Screening of crystals of space group Pmm2 that contain sulfur for a target density

To identify a crystal with a density of 6.9 g/cm³ (tolerance 0.2 g/cm³) among 11 crystals of space group Pmm2 that contain sulfur, r2SCAN+rVV10 calculations were run in VASP for one candidate at a time. The mean atomic mass was already known for every candidate and is listed below.

```
candidate,mean atomic mass (u)
Cr2SCl2O,37.16
ReW2MoS8,75.53
Cr2SI2O,67.64
ZnCdSeS,72.21
Pb4Se3S,137.22
TaWSn2S8,71.56
TaMoSn2S8,64.23
Cr2SBr2O,51.98
WMo3S8,60.68
TaW2MoS8,75.09
W2Se3S,106.11
```

Candidates were selected using the trend found earlier for crystals of space group Pmm2 that contain sulfur: a higher mean atomic mass mostly came with a higher density.

Starting with TaWSn2S8, we obtained 5.6 g/cm³.

As the last result was too low, the search moved to a higher mean atomic mass and took W2Se3S (106.11 u), giving 8.8 g/cm³.

The straight line through the previous two results reached the target at a mean atomic mass of about 85.60 u. Among those left, ReW2MoS8 was nearest, at 75.53 u, and its result was 6.9 g/cm³.

This crystal was therefore the one sought, and the search ended.